Finding the share of Si replaced by Sn that gives Mg2Si (antifluorite) a chosen Debye temperature

At which share of Si replaced by Sn does the Debye temperature of Mg2Si (antifluorite) come to 315.33 K, within 10.00 K? We determine this with PET-OMAD-S in UPET. Calculations are possible at 0, 25, 50, 75 and 100 % and at no intermediate or further settings.

Our first run uses 0 % and returns 535.71 K.
A first result above the target at the outermost setting leaves only one direction open. The search therefore turns to 25 % and finds 443.54 K.
From a linear estimate through the last two runs, the target lies at about 60 %. The closest setting we can use is 50 %, which gives 366.05 K.
A linear estimate from the last two runs places the target near 66 %. We run at 75 %, the closest setting available, and obtain 322.33 K.
This is close enough to the target of 315.33 K, which ends the search after four runs.